## Finding the pressure that gives BaNa4N2 (I4_1/amd) the right lattice parameter a

At what pressure does BaNa4N2 (I4_1/amd) arrive at a lattice parameter a of 4.440 Å, give or take 0.009 Å? The search below answers this with PET-OMat-S+D3(BJ) calculations in UPET. Because runs can only be performed at 0, 2, 4 and 6 GPa, the question comes down to choosing among these settings.

The search begins at 0 GPa, where the result is 4.509 Å.

It is known that pressure usually shortens the lattice parameters. Since the value found so far is too high, the search shifts accordingly to 2 GPa, where the result is 4.442 Å. The result sits close enough to the target to count as a hit, and the search finishes after two runs.